**VWO4 (Cmmm): adjusting the biaxial strain in the (001) plane to match a given mean nearest-neighbour distance**

We want the biaxial strain in the (001) plane that brings the mean nearest-neighbour distance of VWO4 (Cmmm) to 1.9313 Å, with a tolerance of 0.0020 Å. To find it, we run calculations with LDA in VASP at several settings. Keep in mind that results can be obtained for -2, -1, 0, +1 and +2 % only, so those are the settings we can check.

The first run, at 0 %, gives 1.9169 Å.

The value so far is too low. Since stretching a crystal usually moves its atoms apart, the next setting should be +2 %. It gives 1.9440 Å.

The last two runs define a straight line that meets the target at around +1.1 %. At +1 %, the closest setting, we get 1.9299 Å.

That is within the tolerance of the target, so no further runs are needed.